The search covers 11 crystals that contain nitrogen, with the goal of a longitudinal speed of sound of 5.689 km/s to within 0.200 km/s. Candidates are calculated one by one with PET-MAD-S 1.6 as implemented in UPET.

The following table gives the known mean atomic mass of every candidate.

```
candidate	structure	mean atomic mass (u)
B4As2PN	R3m	29.76
Ta2NbN3	P-62c	82.80
Y2ScAlN4	R3m	38.22
TiNb3N4	Imm2	47.83
GaInAsN	R3m	68.37
Zr3HfN4	C2/m	63.52
GaIn2N3	Imm2	56.90
Sr6BiSbN2	Fm-3m	88.45
Hf2SnN4	Imma	75.96
NbMoCN	Pmm2	53.72
Al3GaPN3	P1	27.96
```

Earlier results for crystals that contain nitrogen indicate that the mean atomic mass and the longitudinal speed of sound mostly move in opposite directions. Candidates with a higher mean atomic mass are therefore expected to have a lower longitudinal speed of sound.

1. The calculation for TiNb3N4, the first candidate, gives 8.508 km/s.
2. Since the result is above the target, a crystal with a higher mean atomic mass is chosen next. This is Sr6BiSbN2, whose mean atomic mass is 88.45 u, and its result is 4.328 km/s.
3. A straight line fitted to the previous two results reaches the target at a mean atomic mass of about 75.22 u. Of those not yet calculated, Hf2SnN4 (75.96 u) comes nearest and yields 5.803 km/s.

Since this result is within the tolerance of the target value, the search among the candidates is complete.